This run series determines the biaxial strain in the (010) plane at which the volume per atom of TaGaO4 (Cmc2_1) reaches 13.154 Å³, within 0.030 Å³. Each run is a PET-OMat-S calculation in UPET. Runs are possible only at the following settings: -2, -1, 0, +1 and +2 %.

The starting setting is 0 %. The calculated value there is 12.969 Å³.

The value so far is too low. Since stretching a crystal usually gives it more volume, the next setting is taken from the side this points to. That setting is +2 %. It gives 13.238 Å³.

A straight line through the last two runs reaches the target at about +1.4 %. The nearest available setting is +1 %. The run at +1 % gives 13.104 Å³.

The results for the neighbouring settings +1 % and +2 % enclose the target of 13.154 Å³. Both lie outside the tolerance. The workflow reports +1 % as the closest, with 13.104 Å³. A straight line through the two results crosses the target at about +1.4 %.

The table below lists all runs described above, in the order in which they were made.

| strain (%) | volume per atom (Å³) |
|---|---|
| 0 | 12.969 |
| 2 | 13.238 |
| 1 | 13.104 |